# How to pick, from crystals that contain aluminium, a crystal with a chosen elastic constant C11

We want to find, among 12 crystals that contain aluminium, a crystal with an elastic constant C11 of 195.31 GPa, allowing 8.00 GPa either way. The elastic constant C11 is calculated for one candidate after another with MACE-MPA-0 in MACE 0.3.16.

Here is the formation energy for each candidate, as found in earlier calculations.

\begin{tabular}{lr}
\hline
candidate & formation energy (eV/atom) \\
\hline
AlInCu2O4 (P-3m1) & -1.6442 \\
AlGa3Sb3As (P3m1) & -0.1925 \\
Hf2Al3Rh (R-3m) & -0.6918 \\
Ta2Al5Ru (P4/mmm) & -0.2370 \\
Al2CoPt (P4/mmm) & -0.7565 \\
Al4GaAs3P2 (I-4m2) & -0.4992 \\
AlSb (zinc blende) & -0.1683 \\
LaAl2BiO6 (P4/mmm) & -2.8068 \\
LaLuAl2O6 (P-3m1) & -3.3293 \\
Al5As4P (I-4m2) & -0.5103 \\
Y3AlO6 (R3) & -3.4644 \\
AlCuPt6 (P4/mmm) & -0.3914 \\
\hline
\end{tabular}

Earlier results for crystals that contain aluminium show that those with a higher formation energy mostly have a lower elastic constant C11. We can use this to guide our choice.

We start with Al4GaAs3P2. The calculation gives 145.79 GPa. To bring the value up toward the target, we try AlInCu2O4, with a lower formation energy of -1.6442 eV/atom. The result is 172.79 GPa. A linear estimate from the last two results suggests a formation energy of about -2.5992 eV/atom. Among the crystals still left, LaAl2BiO6 is nearest, at -2.8068 eV/atom. Its result is 316.04 GPa. The search is now finished, and it has not found the crystal we were after. From the rule behind the search and the values computed so far, the formation energy should fall between -2.8068 eV/atom and -1.6442 eV/atom. Checking the remaining candidates shows that none of them is in this range. The nearest result came from AlInCu2O4, at 172.79 GPa.